For ZrTaNb2N4 (R-3m), the aim is to locate the pressure at which the lattice parameter c equals 30.4750 Å within 0.0200 Å. The runs below were done with PBEsol in Quantum ESPRESSO. Calculations for this entry are available only at 0, 4, 8 and 12 GPa.

The first run, at 0 GPa, gives 30.5894 Å. Given that pressure usually shortens the lattice parameters, a result that is too high calls for a move toward 4 GPa. The run there gives 30.4707 Å. This result lies within the tolerance, and the search ends.